The task is to find, among 14 crystals that contain nitrogen, a crystal whose band gap is 2.0 eV within 0.2 eV. Each candidate is calculated in turn with r2SCAN, using the unnamed code.

The table lists the candidates together with their mean atomic masses, which are already known.

| candidate | structure | mean atomic mass (u) |
|---|---|---|
| Li2CN2 | I4/mmm | 10.8 |
| Ga4P3N | I-42m | 48.2 |
| Sr3SbN | Pm-3m | 79.7 |
| ScAl7N8 | P3m1 | 21.6 |
| NbN | rock salt | 53.5 |
| Ge5CN8 | Pm | 34.8 |
| AlN | wurtzite | 20.5 |
| ZnSnN2 | Pna2_1 | 53.0 |
| GaN | Cmm2 | 41.9 |
| Al2InN3 | P3m1 | 35.1 |
| TaCuN2 | R-3m | 68.1 |
| GaAl3N4 | P-4m2 | 25.8 |
| Al2InN3 | P1 | 35.1 |
| GaN | P3m1 | 41.9 |

We are guided by earlier results for crystals that contain nitrogen: within this group, a higher mean atomic mass mostly goes with a smaller band gap. Starting with Ga4P3N, the calculation gives 1.2 eV. The target has not been reached, and so the next choice is GaN (Cmm2), with a lower mean atomic mass (41.9 u). This gives 2.0 eV. This is the crystal we were looking for, so the search ends here.